## Target formation energy among crystals that contain hafnium

I look among 11 crystals that contain hafnium for one with a formation energy of −0.64 eV/atom within 0.08 eV/atom, calculating each candidate in turn with PBEsol in VASP.

For each candidate, the mean nearest-neighbour distance is available from earlier calculations:

\begin{tabular}{lrr}
\hline
candidate & structure & mean nearest-neighbour distance (Å) \\
\hline
HfTaPt2Te8 & P2/m & 2.7354 \\
Zr3HfO8 & C2/c & 2.0667 \\
ZrHfSiSe6 & P3m1 & 2.6433 \\
HfTiGeO6 & Imm2 & 2.0530 \\
Hf2ZnCdO6 & R3 & 2.0528 \\
Hf4CN & I-4m2 & 2.2182 \\
BaHfS2 & R3m & 2.5473 \\
HfTiNb2Si8 & P2 & 2.5574 \\
Na8HfO6 & R-3 & 2.2238 \\
HfTa2NbC4 & I4/mmm & 2.2386 \\
HfSnPb2O6 & P4/m & 2.1774 \\
\hline
\end{tabular}

Among crystals that contain hafnium, those with a larger mean nearest-neighbour distance have mostly shown a higher formation energy in earlier results. I relied on this when selecting candidates. The first candidate is HfTiGeO6, with a formation energy of −2.51 eV/atom. To bring the value up, I pick HfTiNb2Si8, with a larger mean nearest-neighbour distance (2.5574 Å), and get −0.64 eV/atom. So this crystal is the one I was looking for, found after two runs.